Setting the density of Ga3InSe3S (P3m1) by adjusting the pressure

The task is to find the pressure that brings the density of Ga3InSe3S (P3m1) to 5.14 g/cm³ within 0.04 g/cm³. I use MACE-MPA-0+D3(BJ) in MACE 0.3.16 for each run. Only the following settings can be computed: 0, 1.5, 3, 4.5 and 6 GPa.

A first run at 0 GPa yields 4.84 g/cm³.

The result is too low. I know that pressure raises the density, so the next setting is 1.5 GPa. It gives 5.12 g/cm³. The result lies within the tolerance, and I end the search.